A lattice parameter c of 7.40 Å, within 0.03 Å, is targeted for GaBAsN (P-6m2) by varying the pressure. All runs were made in UPET 0.3.1 with PET-MAD-S 1.6+D3(BJ). Apart from 0, 0.5, 1, 1.5 and 2 GPa, no settings are accessible to the runs.

The initial run was done at 0 GPa and yields 7.59 Å. The value so far is too high. Since pressure usually shortens the lattice parameters, the next run uses 0.5 GPa, which gives 7.41 Å. With this, the tolerance is satisfied and the search was stopped.